Out of 11 sulfur-doped crystals that contain phosphorus, we look for a crystal whose substitution energy comes to -0.38 eV, allowing 0.06 eV. Its substitution energy is computed candidate by candidate with MACE-MPA-0 in MACE 0.3.16. The table below lists, for each candidate, the distance to the site's neighbours obtained in earlier calculations.

```
candidate  crystal structure                                                              defect  mean distance to neighbours (Å)
Sn4As3P                Pm-3m                                           S-doped, cell of 32 atoms                             2.93
AlInP2                   R3m                                           S-doped, cell of 28 atoms                             2.58
Al2InAsP2               P3m1                                           S-doped, cell of 24 atoms                             2.50
InPd5P                P4/mmm                                           S-doped, cell of 28 atoms                             2.47
In4As2PN                  Cm                                           S-doped, cell of 32 atoms                             2.73
Al4SbAs2P               Pmm2                                           S-doped, cell of 32 atoms                             2.48
NaSnP                 Cmc2_1  S-doped, +1% biaxial strain in the (10-10) plane, cell of 24 atoms                             2.84
MoP                  WC type                                           S-doped, cell of 36 atoms                             2.43
Nb6As5P                   C2                                           S-doped, cell of 36 atoms                             2.58
Al2In2PN3                 Cm                                           S-doped, cell of 32 atoms                             2.35
AlGa3P2N2               P3m1                                           S-doped, cell of 32 atoms                             2.40
```

Since earlier results for sulfur-doped crystals that contain phosphorus show that a larger distance to the site's neighbours mostly goes with a lower substitution energy, the distance to the site's neighbours of each candidate serves as a guide in choosing which one to try.

1. Our first calculation is for S-doped In4As2PN, and it returns a substitution energy of -1.89 eV.
2. Since the value lies below the target, we turn to a crystal with a smaller distance to the site's neighbours, namely S-doped AlGa3P2N2 with 2.40 Å, and obtain -0.21 eV.
3. From the last two points, a straight line reaches the target at a distance to the site's neighbours of about 2.43 Å. We therefore calculate S-doped MoP, whose distance to the site's neighbours of 2.43 Å is closest, and obtain 0.47 eV.
4. S-doped MoP brings the value further from the target, contrary to the guide. The distance to the site's neighbours is therefore not all that counts, and the search continues. Since the value lies above the target, we turn to a crystal with a larger distance to the site's neighbours, namely S-doped AlInP2 with 2.58 Å, and obtain -0.37 eV.

With that, the search is over, since this crystal matches the target within the tolerance after four runs.